## Which thickness of a film with (100) faces gives the band gap we want for GeO2 (rutile)

Goal: find the thickness of a film with (100) faces that brings the band gap of GeO2 (rutile) to 2.10 eV, give or take 0.03 eV. Method: LDA, code: VASP 6.6.1. The atomic positions and cell shapes used here were obtained earlier with PBEsol. Only 4.4, 6.6, 8.9 and 11.1 Å are available as settings for a run.

Starting point: 11.1 Å, which gives 1.96 eV. With the first run at an end of the range and its value too low, there is just one side left to search. Next in line is 6.6 Å, giving 2.23 eV. With the target bracketed by the runs at 6.6 Å and 11.1 Å, 8.9 Å is the natural next choice. It gives 2.10 eV. This is within the tolerance, and the search is complete after three runs.